# A target work function among films that contain gallium

Here are 12 films that contain gallium. We want one whose work function comes to 5.203 eV, within 0.050 eV. Candidates are calculated one after another with PBEsol in VASP 6.6.1. For each candidate, the mean nearest-neighbour distance comes from earlier calculations. They are listed below.

```
candidate        crystal structure                    film  mean nearest-neighbour distance (Å)
Ga2RhRu(110)               Heusler                  10.6 Å                                 2.55
Ga2AsN(11-20)                  R3m                   5.4 Å                                 2.04
AlGa2Sb2As(100)              I-4m2                   5.3 Å                                 2.73
GaIn2Sb3(010)                 Imm2                   6.8 Å                                 2.74
Zn2GaNi4Pb(110)                  –  8 Å, Pb at the surface                                 2.44
LaMg2ScGa2(110)                  –  9 Å, La at the surface                                 2.74
Ga2AuBi3(11-20)             P6/mmm                   8.2 Å                                 2.87
Ga3SbAsP(010)                 Imm2                   6.1 Å                                 2.44
MgGaNi2(110)               Heusler                   8.3 Å                                 2.49
GaBP2(11-20)                   R3m                   5.3 Å                                 2.03
Ga2CO(11-20)                  P3m1                   6.6 Å                                 1.91
GaIn2(001)                  I4/mmm                   6.3 Å                                 3.06
```

Past calculations on films that contain gallium point to a trend. A larger mean nearest-neighbour distance mostly comes with a smaller work function. This guides the choice of candidates. We start with Ga2AuBi3(11-20). The calculation gives 3.989 eV. The result is too low. The next pick is Ga2AsN(11-20), with a smaller mean nearest-neighbour distance of 2.04 Å. It returns 4.449 eV. The result falls short. We turn to a crystal with a smaller mean nearest-neighbour distance: Ga2CO(11-20), at 1.91 Å. Its result is 5.194 eV. The result falls within the tolerance. This is the crystal the search set out to find.